Screening point defects in crystals that contain germanium by maximum gap near the Fermi level

Which of 11 point defects in crystals that contain germanium has a maximum gap near the Fermi level of 0.37 eV, within 0.08 eV? We calculate the maximum gap near the Fermi level for one candidate at a time, with LDA in GPAW. Earlier work gives us the distance to the site's neighbours for all candidates. The table collects them.

| candidate | crystal structure | defect | mean distance to neighbours (Å) |
|---|---|---|---|
| Si3Ge | C2/m | 25% P | 2.3494 |
| Si4Ge5Sn | Cm | Al-doped, cell of 30 atoms | 2.4372 |
| Si5Ge | P2/m | As-doped, cell of 24 atoms | 2.4338 |
| Si2Ge | P3m1 | P-doped, cell of 36 atoms | 2.3187 |
| NaGe3P3 | Pmc2_1 | Sr-doped, cell of 28 atoms | 3.0568 |
| GeC7 | P-43m | P-doped, cell of 64 atoms | 1.7164 |
| Si9Ge3N16 | P1 | O-doped, cell of 28 atoms | 1.8156 |
| Si7Ge | Pmm2 | As-doped, cell of 32 atoms | 2.4094 |
| GeSb2Te2S2 | – | 12.5% Sn, sheet | 2.7136 |
| Si5Ge3 | P-43m | Ga-doped, cell of 32 atoms | 2.4022 |
| SiGe | wurtzite | Sb-doped, cell of 36 atoms | 2.6050 |

We draw on earlier results for point defects in crystals that contain germanium. In these, a larger distance to the site's neighbours mostly means a smaller maximum gap near the Fermi level. That steers the choice.

The search begins with As-doped Si7Ge, at a maximum gap near the Fermi level of 0.26 eV. Too low. Si3Ge with 25% P has a smaller distance to the site's neighbours, 2.3494 Å. Its result is 0.23 eV. The rule of thumb fails for Si3Ge with 25% P. Its value moves the wrong way. The distance to the site's neighbours explains only part of the trend. The search continues. We need a higher value, so we move to a smaller distance to the site's neighbours. P-doped Si2Ge has 2.3187 Å and gives 0.36 eV. So this crystal is the one we want. The search ends.